Using SevenNet with SevenNet-l3i5, volume per atom is calculated candidate by candidate to find which of 13 crystals of three elements reaches 14.8 Å³ within 0.5 Å³.

For every candidate, mean atomic mass is known in advance:

<table>
<tr><th>candidate</th><th>structure</th><th>mean atomic mass (u)</th></tr>
<tr><td>BaZrO3</td><td>P6_3/mmc</td><td>55.31</td></tr>
<tr><td>CdAu3P6</td><td>C2</td><td>88.92</td></tr>
<tr><td>Nb5SiB2</td><td>I4/mcm</td><td>64.28</td></tr>
<tr><td>ZrTiSe4</td><td>P-4m2</td><td>75.83</td></tr>
<tr><td>Ta9Co2S6</td><td>P-62m</td><td>114.05</td></tr>
<tr><td>Ga6SbAs5</td><td>P3m1</td><td>76.23</td></tr>
<tr><td>CoNiSn8</td><td>C222</td><td>106.73</td></tr>
<tr><td>Lu2C2O7</td><td>C2/m</td><td>44.18</td></tr>
<tr><td>Al2Cl5F</td><td>I4/mmm</td><td>31.28</td></tr>
<tr><td>Zn2SnO3</td><td>Cm</td><td>49.58</td></tr>
<tr><td>Zr3HfO8</td><td>C2/c</td><td>48.35</td></tr>
<tr><td>FeCoNi2</td><td>F-43m</td><td>58.04</td></tr>
<tr><td>In5As4P</td><td>I-4m2</td><td>90.48</td></tr>
</table>

Guided by earlier results for crystals of three elements, in which a higher mean atomic mass mostly accompanies a larger volume per atom, the search picks candidates accordingly.

The calculation for Zr3HfO8 comes first and returns 11.6 Å³.

A higher mean atomic mass is needed, and FeCoNi2 (58.04 u) is calculated next, returning 11.0 Å³.

For FeCoNi2, the value departs from the target despite the guidance from mean atomic mass. Other factors evidently matter, and the search goes on. Since the value is too low, Ga6SbAs5 is tried next, having a higher mean atomic mass of 76.23 u. It yields 24.7 Å³.

The linear estimate for mean atomic mass is about 63.09 u. Of the remaining candidates, Nb5SiB2 (64.28 u) is nearest and returns 14.4 Å³.

Matching the target of 14.8 Å³, this crystal is the one sought, found after four runs.